Among 13 crystals with the Heusler structure that contain cobalt, which one reaches a minimum optical phonon frequency of 227.88 cm⁻¹ within 5.00 cm⁻¹? PBEsol calculations in VASP 6.6.1 test one candidate at a time.

The mean nearest-neighbour distance of each candidate is known from earlier calculations and is listed below.

```
candidate  mean nearest-neighbour distance (Å)
GaCoRe2                                 2.5747
ZnCo2As                                 2.4723
Co2NiGe                                 2.4205
FeCoNi2                                 2.4087
InFeCo2                                 2.5477
TaCo2Sn                                 2.6317
AlGaCo2                                 2.4513
InCo2Ge                                 2.5853
Co2RuSi                                 2.4660
FeCoPt2                                 2.5869
CrBe2Co                                 2.2913
FeCoPd2                                 2.5747
Al2CoAg                                 2.5982
```

Among crystals with the Heusler structure that contain cobalt, a larger mean nearest-neighbour distance has mostly gone with a lower minimum optical phonon frequency in earlier results, and the search uses this as a guide. Starting with Al2CoAg, the result is 129.98 cm⁻¹. This is too low, so the next candidate has a smaller mean nearest-neighbour distance: FeCoNi2, at 2.4087 Å. It gives 154.20 cm⁻¹. Since the value lies below the target, CrBe2Co is chosen next for its smaller mean nearest-neighbour distance of 2.2913 Å. It yields 231.59 cm⁻¹. This crystal meets the target of 227.88 cm⁻¹ within the tolerance and is the one that was looked for.